### Adjusting strain along [11-20] under uniaxial stress to bring SiC (P3m1) to a target volume per atom

I search for the strain along [11-20] under uniaxial stress that gives SiC (P3m1) a volume per atom of 10.211 Å³ (tolerance 0.020 Å³), calculating with AM05 in VASP 6.6.1. I can only run the calculations at -3, -1.5, 0, +1.5 and +3 %.

At +1.5 % the first run gives 10.437 Å³.

Stretching a crystal usually gives it more volume. With the current value too high, that points me to -1.5 %, and the run there gives 10.221 Å³. The result matches the target of 10.211 Å³ closely enough, so I end the search.